### Looking through crystals of space group Fm-3m that contain tungsten for a given quasiparticle mass enhancement

Which of 8 crystals of space group Fm-3m that contain tungsten has a quasiparticle mass enhancement of 1.3, within 0.1? To find out, the quasiparticle mass enhancement is calculated with PBEsol+DMFT in w2dynamics 1.1.5 on the bands of Quantum ESPRESSO 7.5 for one candidate at a time. The atomic positions and cell shapes had already been relaxed with r2SCAN before the present calculations. DMFT describes the paramagnet at 600 K.

We begin from the maximum lasting d-shell moment of the candidates, taken from earlier calculations and given in the table that follows.

| candidate | max. lasting moment of a d shell (μB) |
|---|---|
| Ba2WMoO6 | 1.681 |
| VW3 | 0.055 |
| WMo3 | 0.091 |
| Co7W | 0.894 |
| Pd7W | 0.042 |
| Ni7W | 0.468 |
| TiW3 | 0.118 |
| V3W | 0.399 |

We know from earlier results that, within crystals of space group Fm-3m that contain tungsten, a larger maximum lasting d-shell moment usually comes with a larger quasiparticle mass enhancement, and we let this guide the choice.

We begin with Ni7W, whose quasiparticle mass enhancement comes out at 1.9. The result lies above the target, and we therefore turn to a crystal with a smaller maximum lasting d-shell moment: VW3, whose maximum lasting d-shell moment is 0.055 μB. It gives 1.1. If the value changed linearly with the maximum lasting d-shell moment, the target would lie at about 0.158 μB. Of the candidates still open, TiW3 (0.118 μB) is the closest, and it gives 1.0. For TiW3 the value has moved the wrong way, although the maximum lasting d-shell moment suggested otherwise. This is a reminder that the maximum lasting d-shell moment is only a rough guide, and the search continues. We are below the target, so a crystal with a larger maximum lasting d-shell moment comes next. For V3W, with 0.399 μB, the value is 1.3. Since the result falls within the tolerance, the search ends with this crystal.